Here the question is which of 11 crystals that contain palladium gives a longitudinal speed of sound of 5.53 km/s. A deviation of 0.07 km/s is allowed. The longitudinal speed of sound is calculated candidate by candidate, using PET-OMat-S in UPET. The table below shows the known mean atomic mass of each candidate.

```
candidate,structure,mean atomic mass (u)
InFePd6,P4/mmm,101.15
NaPdSi2,Cmcm,46.40
Co2NiPd,P2_1/m,70.74
Pd4Ge2SnPb,P2_1,112.11
LiIn2Pd,Heusler,85.75
Pd3PtSi3Ge,Cc,83.90
Ti3NiPd4Si8,Pm,53.29
AgPdSn,I4/mmm,111.00
Cu7Pd,Fm-3m,68.91
Mn3NiPdPt,Pmm2,87.50
Co6NiPd,Pm,64.84
```

For crystals that contain palladium, earlier results link two properties. When the mean atomic mass is higher, the longitudinal speed of sound is mostly lower. The search follows this trend.

Pd4Ge2SnPb is calculated first. The result is 3.84 km/s.

The value falls short. So the search moves to a lower mean atomic mass. Next is Co6NiPd, with 64.84 u. It yields 5.53 km/s.

That is close enough to 5.53 km/s. So this crystal is the answer. It took two runs.